To find which of 10 crystals that contain titanium has a formation energy of -0.560 eV/atom within 0.100 eV/atom, I calculated the candidates one by one using the unnamed plane-wave code at the PBEsol level.

The search draws on the known mean atomic mass of each candidate, given in this table.

```
candidate	structure	mean atomic mass (u)
Ba2CaTi3O9	P-3m1	40.2
BaCaTi2O6	I-42m	36.9
TiAlCuRh	F-43m	60.3
SrHfTiPbO6	Pmmm	61.7
ZrTi2TaN4	C2/m	53.0
Ti2PtMoSi4	Pm	62.4
TiInN2	P4/nmm	47.7
Ba2ZrTiO6	Fm-3m	51.0
Ti2SnO6	C222	34.5
Ti2Mo3	R-3m	76.7
```

Among crystals that contain titanium, a higher mean atomic mass has mostly gone with a higher formation energy in earlier results. This guided the choice of candidates.

I began with Ti2Mo3, which gave -0.160 eV/atom.

With the result too high, a lower mean atomic mass was called for, and Ti2PtMoSi4 (62.4 u) came next, giving -0.549 eV/atom.

With this result inside the tolerance, this crystal is the one sought, found after two runs.